# Locating the strain along [001] under uniaxial stress that yields a desired maximum zone-centre phonon frequency without LO shift for Ge5C3 (P-43m)

The aim is a maximum zone-centre phonon frequency without LO shift of 594.03 cm⁻¹ (tolerance 0.40 cm⁻¹) for Ge5C3 (P-43m), to be reached by varying the strain along [001] under uniaxial stress. Calculations use PET-OMat-S in UPET. No setting other than -2, -1, 0, +1 and +2 % can be sampled.

A first calculation at 0 % returns 596.46 cm⁻¹. With the result above the target and only one point available, a run at −1 % tests the direction. It returns 599.86 cm⁻¹. A straight line through the last two runs reaches the target at about +0.7 %. The nearest available setting, +1 %, gives 593.90 cm⁻¹. This lies within the tolerance, and the search ends after three runs.